Search log for ZnS (P6_3mc): which strain along [0001] under uniaxial stress gives a minimum direct gap of 1.95 eV, with a tolerance of 0.01 eV? Each point is a PBE calculation in GPAW 26.7.0. We can run at 0, +1.5, +3 and +4.5 %, with nothing in between.

The search starts at 0 %, which gives 2.02 eV. With the starting run at the edge of the range and its value too high, all remaining candidates lie on one side. Result for +3 %: 1.86 eV. Drawing a straight line through the two latest results puts the target at about +1.3 %, so +1.5 % is used as the nearest available setting. Result: 1.95 eV. That is within tolerance, so the search stops here.